To find the pressure at which InBiS2 (P-6m2) has a volume per atom of 26.41 Å³ (within 0.20 Å³), I ran a series of r2SCAN+SOC calculations in the unnamed code. It should be said that the calculations are restricted to 0, 1.5, 3 and 6 GPa.

At 0 GPa, the calculation gives 28.76 Å³. At this point the result is too high. It is known that pressure lowers the volume per atom, so the search moves to 1.5 GPa. This gives 27.49 Å³. A straight line through the last two runs reaches the target at about 2.8 GPa. The nearest available setting is 3 GPa, which gave 26.39 Å³. This meets the target within the tolerance. The search is complete after three runs.

The table that follows lists each of the runs described above, in the order in which they were carried out.

```
pressure (GPa)  volume per atom (Å³)
0                              28.76
1.5                            27.49
3                              26.39
```